**Finding the wanted change in volume per atom among hafnium-doped crystals that contain oxygen**

The task is to find, among 15 hafnium-doped crystals that contain oxygen, a crystal with a change in volume per atom of 1.622 %, to within 0.200 %. Each candidate is calculated separately with r2SCAN in the unnamed code. Previous calculations provide the distance to the site's neighbours of each candidate. The table lists them.

```
candidate,crystal structure,defect,mean distance to neighbours (Å)
ScTaO4,P2/c,"Hf-doped, cell of 24 atoms",2.0867
YCuO2,R-3m,"Hf-doped, cell of 28 atoms",2.1115
NbVO5,Cm,"Hf-doped, cell of 28 atoms",2.0598
Ba3Nb2O8,R-3m,"Hf-doped, cell of 26 atoms",1.9352
LiNbO3,R3c,"Hf-doped, cell of 40 atoms",2.0944
TaBiO4,P-1,"Hf-doped, cell of 24 atoms",2.0881
Ba2TaAlO6,Fm-3m,"Hf-doped, cell of 40 atoms",2.0545
BaSrZr2O6,I-42m,"Hf-doped, cell of 40 atoms",2.0885
TaNbAl2O8,Pnc2,"Hf-doped, cell of 48 atoms",2.0825
LuTa2InO8,P2,"Hf-doped, cell of 48 atoms",2.1065
Na3VO4,I-42m,"Hf-doped, +2.4% biaxial strain in the (001) plane, cell of 32 atoms",1.9455
LaVO4,P2_1/c,"Hf-doped, cell of 24 atoms",1.9770
InGaZnO4,R3m,"Hf-doped, cell of 49 atoms",2.1131
TaNO,P2_1/c,"Hf-doped, cell of 24 atoms",2.1642
Ba2ZrTiO6,Fm-3m,"Hf-doped, cell of 40 atoms",2.0959
```

Earlier results for hafnium-doped crystals that contain oxygen show that those with a larger distance to the site's neighbours mostly have a smaller change in volume per atom. This guides the choice of the next candidate.

Starting with Hf-doped TaBiO4, we get -0.674 %.

The value is too low. Hf-doped LaVO4, with a smaller distance to the site's neighbours of 1.9770 Å, comes next and gives 3.209 %.

The result exceeds the target. We pick a crystal with a larger distance to the site's neighbours, Hf-doped Ba2TaAlO6 at 2.0545 Å, and obtain 3.231 %.

Hf-doped Ba2TaAlO6 went the wrong way relative to the target. The distance to the site's neighbours does not tell the whole story, so the search continues. Since the value is above the target, the next choice is Hf-doped ScTaO4, whose distance to the site's neighbours is larger at 2.0867 Å. The result is 1.657 %.

The search ends with this crystal, which meets the target after four runs.